Our task concerns Ti2NbGe6 (C222). We look for the biaxial strain in the (010) plane at which its volume per atom is 15.79 Å³, within 0.05 Å³. The calculations use PBE and run in SIESTA. Only the following settings can be chosen for a run: -3, -2, -1 and 0 %.

At -1 %, the first calculation yields 16.19 Å³. The current value is too high. Here the physics helps, since stretching a crystal usually gives it more volume. The next setting is therefore -3 %. It gives 15.68 Å³. Runs at -3 % and -1 % enclose the target. The next setting, -2 %, sits between them. It yields 15.93 Å³. We are left with two neighbouring settings, -3 % and -2 %. Their results enclose the target, 15.79 Å³. Still, neither is close enough. The best we have is -3 %, which gives 15.68 Å³. A linear estimate puts the target at about -2.6 %.